At which share of P replaced by As does the entropy at 298 K of TaP (I4_1md) reach 26.4 J/(K·mol of atoms), within 0.3 J/(K·mol of atoms)? Calculations with PET-OMAD-S in UPET are used to find it. The available settings are 0, 25, 50, 75 and 100 %, and runs at any other setting are not possible.

The first run, at 0 %, gives 25.2 J/(K·mol of atoms).

The value from the first run, taken at a range limit, is under the target. The search continues on the one open side with 50 %, which gives 28.1 J/(K·mol of atoms).

From the last two runs, a linear estimate gives roughly 21 %. The closest setting that can be used is 25 %. It yields 26.6 J/(K·mol of atoms).

This matches the target within tolerance. Three runs in total.